This search targets a lattice parameter b of 2.9079 Å (within 0.0060 Å) for CoNiB2 (Amm2), varying the share of B replaced by C. All runs use PET-OMat-S in UPET 0.3.1. Runs can be performed at 0, 8.33, 12.5 and 25 %, but not at any intermediate setting.

A first run at 8.33 % gives 2.9547 Å.

That is above the target. A second run, at 0 %, gives 2.9070 Å and shows the direction. This matches the target of 2.9079 Å within the tolerance, so the search ends.